This entry records the search for the biaxial strain in the (001) plane at which the in-plane stress of RbW2O6 (Fd-3m) reaches -1.84 GPa, within 0.40 GPa. Each run is a PET-OMAD-S calculation performed in UPET. Calculations are available only at the following settings: -1.6, -0.8, +0.8 and +1.6 %.

The first run, at +1.6 %, gives 3.68 GPa.

So far the result is too high. It is known that more stretching needs more tensile stress. The search therefore moves to -0.8 %, which yields -1.93 GPa.

This lies within the tolerance around the target of -1.84 GPa, and the search ends after two runs.